Target maximum zone-centre phonon frequency without LO shift within crystals that contain gallium

The question is which of 9 crystals that contain gallium has a maximum zone-centre phonon frequency without LO shift of 193.8 cm⁻¹, within 20.0 cm⁻¹. The maximum zone-centre phonon frequency without LO shift is calculated for one candidate at a time with r2SCAN in the unnamed code. The mean nearest-neighbour distance of every candidate is known from earlier calculations. It is listed below.

| candidate | mean nearest-neighbour distance (Å) |
|---|---|
| GaIn5Sb6 (P3m1) | 2.793 |
| ZnAlGaO4 (R3m) | 1.922 |
| Ga4AsP3 (R3m) | 2.369 |
| GaP (wurtzite) | 2.358 |
| Ga2O3 (C2/m) | 1.862 |
| ScZnGaO4 (R3m) | 1.964 |
| GaSb (rock salt) | 2.870 |
| AlGaInSb3 (Cm) | 2.688 |
| Sc2AlGaN4 (I-4) | 1.963 |

The choice of candidate follows a rule for crystals that contain gallium. In earlier results, a larger mean nearest-neighbour distance mostly came with a lower maximum zone-centre phonon frequency without LO shift.

1. The search starts with ScZnGaO4. The result is 665.0 cm⁻¹.
2. The value is too high. The search moves to a larger mean nearest-neighbour distance. For AlGaInSb3, with 2.688 Å, the result is 309.2 cm⁻¹.
3. The target is lower. Hence GaSb is tried, whose mean nearest-neighbour distance is larger at 2.870 Å. Its value is 113.3 cm⁻¹.
4. The linear estimate from the last two results is a mean nearest-neighbour distance of roughly 2.795 Å. GaIn5Sb6, with 2.793 Å, is the closest of those left, and its result is 200.5 cm⁻¹.

This crystal meets the target of 193.8 cm⁻¹. The search ends here.